Tuning the mean nearest-neighbour distance of HfN (rock salt) by biaxial strain in the (110) plane

The question is which biaxial strain in the (110) plane brings the mean nearest-neighbour distance of HfN (rock salt) to 2.165 Å, with a tolerance of 0.004 Å. It is answered with PBEsol calculations in VASP 6.6.1. No runs can be made at settings other than -3.6, -2.4, -1.2 and 0 %.

Starting at 0 %, the result is 2.245 Å.

The last result is too high. Given that stretching a crystal usually moves its atoms apart, the search moves to -2.4 %. This setting yields 2.191 Å.

A linear estimate based on the last two runs gives roughly -3.6 %. The next run uses -3.6 %, nearest to that, and yields 2.164 Å.

This meets the target within the tolerance. The search ends after three runs.

All runs are summarised below in order of execution.

```
strain (%)  mean nearest-neighbour distance (Å)
0                                         2.245
-2.4                                      2.191
-3.6                                      2.164
```